# A crystal with a given density among crystals of space group P4/mmm

We look among 13 crystals of space group P4/mmm for a density of 6.092 g/cm³ within 0.400 g/cm³, calculating one candidate after another with PBEsol in Quantum ESPRESSO. Known mean atomic mass of each candidate:

| candidate | mean atomic mass (u) |
|---|---|
| Sr2ScTaO6 | 49.71 |
| ZrHfB2 | 72.83 |
| CsRbGe2Cl6 | 57.63 |
| CaZrAl2O6 | 28.13 |
| YSc2AlN4 | 32.73 |
| La2AlNiO6 | 45.95 |
| Zr2TiAl | 64.32 |
| Ca2SnPI3 | 87.22 |
| ZrTiC2 | 40.78 |
| CuPbPF | 80.18 |
| TaRu | 141.01 |
| TiIn | 81.34 |
| PtIr | 193.65 |

For crystals of space group P4/mmm, earlier results link a higher mean atomic mass mostly to a higher density. The next candidate is picked accordingly.

For ZrHfB2, tried first, the density comes out at 8.601 g/cm³.

The result is too high. Sr2ScTaO6, with the lower mean atomic mass of 49.71 u, follows and gives 6.276 g/cm³.

So this crystal is the one sought.